Biaxial strain in the (001) plane required for a target mean nearest-neighbour distance of SiC (rock salt)

The biaxial strain in the (001) plane is sought at which SiC (rock salt) has a mean nearest-neighbour distance of 1.991 Å within 0.002 Å. Each run is a PBE calculation in CP2K 2026.2. Calculations are available only at 0, +1, +2 and +3 %.

Starting at 0 % gives 2.024 Å. Since the first run, at an extreme setting, came out too high, only the settings on one side remain. Setting +2 % follows and gives 1.992 Å. This meets the target within the tolerance, and no further runs are needed.